A crystal with a given transverse speed of sound among crystals that contain selenium

Task: find which of 11 crystals that contain selenium has a transverse speed of sound of 1.426 km/s within 0.030 km/s, calculating the transverse speed of sound with PET-OMat-S in UPET for one candidate at a time.

The table lists the volume per atom of every candidate, as known from earlier calculations.

```
candidate    structure  volume per atom (Å³)
Zn6Te3SeS2        P31m                 25.39
MgHg5Te3Se3       P3m1                 33.23
AgBiP2Se6         P2_1                 29.48
CdSe         rock salt                 23.74
Hg6Se5S           P3m1                 30.19
In2Cu2Se3S          C2                 24.39
MgZn2CdSe4       P-42m                 25.93
Ge5SnTe4Se2         Cm                 27.76
ZnWSe4            Pnc2                 22.09
BaHg2SnSe4        I222                 30.88
InCuSeS             Cc                 23.46
```

For crystals that contain selenium, earlier results link a larger volume per atom mostly to a lower transverse speed of sound. The next candidate is picked accordingly.

The first candidate is MgZn2CdSe4, with a transverse speed of sound of 2.139 km/s. To come down, the search turns to a larger volume per atom: MgHg5Te3Se3 (volume per atom 33.23 Å³) yields 1.369 km/s. Below the target, so a smaller volume per atom is needed: BaHg2SnSe4, at 30.88 Å³, gives 1.425 km/s. This crystal is therefore the answer, found after three runs.